### Finding the biaxial strain in the (0001) plane that gives VPtSi (P6_3/mmc) a desired maximum atomic spin moment

The question here is at which biaxial strain in the (0001) plane the maximum atomic spin moment of VPtSi (P6_3/mmc) reaches 2.074 μB, within 0.006 μB. Calculations with rSCAN in VASP are used to answer it. The geometries used here come from an earlier relaxation with PBEsol. Calculations are available only at the following settings: -1.5, -0.75, 0, +0.75 and +1.5 %.

We begin at 0 % and obtain 2.044 μB. The value is too low, and the direction to move is not yet known, so a second run follows at -1.5 %. It yields 1.981 μB. The last two runs, joined by a straight line, suggest about +0.71 %. We therefore try +0.75 %, the nearest available setting, which gives 2.073 μB. The result lies within the tolerance of the target value, so no further runs are needed.